**Finding the share of Sb replaced by P that gives KMgSb (P4/nmm) a chosen heat capacity at 300 K**

Suppose we want the heat capacity at 300 K of KMgSb (P4/nmm) to be 24.00 J/(K·mol of atoms), within 0.05 J/(K·mol of atoms). At which share of Sb replaced by P does this happen? We find out through calculations with PET-OMAD-S, run in UPET 0.3.1. Only 0, 25, 50, 75 and 100 % are available as settings for the runs, and any answer must be chosen from among them.

Our first calculation, at 25 %, yields 24.39 J/(K·mol of atoms). This is too high, but from a single run we cannot yet tell which way to go, so we make a second run at 50 %. It gives 24.17 J/(K·mol of atoms). A straight line through the last two runs reaches the target at about 69 %. The nearest setting available is 75 %, and it gives 23.98 J/(K·mol of atoms). That result is close enough to the target, 24.00 J/(K·mol of atoms), and the search ends after three runs.